This search runs through 13 crystals that contain tantalum one at a time, calculating the formation energy with PBEsol in VASP, until one gives -0.6150 eV/atom within 0.0500 eV/atom. Known values of the mean nearest-neighbour distance, from previous calculations, for all candidates:

```
candidate	mean nearest-neighbour distance (Å)
Hf6Ta2Si2GeC (C2)	2.6026
TaCu6W (P-6m2)	2.5660
TaAl6W (P-6m2)	2.7685
Ta2NbVO8 (C222)	1.9935
TaCo2Cu (P4/mmm)	2.5212
TaV2B6 (R-3m)	1.9328
TaAlCoPt (P4mm)	2.5310
TaVC2 (P4/mmm)	2.1526
TaNbSe5 (P2/m)	2.4274
Ta3Nb3As4C2 (P-3m1)	2.4524
Ti2TaWN4 (P3m1)	2.1372
HfTaCo4Ge4 (Cmmm)	2.3870
TiTaSiC (R3m)	2.2700
```

For crystals that contain tantalum, earlier results link a larger mean nearest-neighbour distance to a higher formation energy in most cases. Candidates are chosen with this in mind.

The calculation for TaAl6W comes first and yields -0.0464 eV/atom.

The result exceeds the target. Next comes TaCu6W, whose mean nearest-neighbour distance is smaller at 2.5660 Å. Result: 0.2921 eV/atom.

TaCu6W moved the value away from the target. The mean nearest-neighbour distance is therefore not the only factor, and the search continues. Since the value is above the target, the search moves to a smaller mean nearest-neighbour distance. TiTaSiC, at 2.2700 Å, yields -0.6404 eV/atom.

This crystal is the one sought, and the search stops after three runs.